We want to find the share of Ga replaced by Al at which GaInSbAs (R3m) has a lattice parameter c of 21.4208 Å, give or take 0.0030 Å. To find it, we run PBE calculations in VASP. The available settings are limited to 0, 25, 50, 75 and 100 %.

At 75 %, the first calculation yields 21.4393 Å.

Too high so far. To see which way the value moves, we make a second run at 100 %, which gives 21.4217 Å. The result falls within the tolerance, so the search is finished after two runs.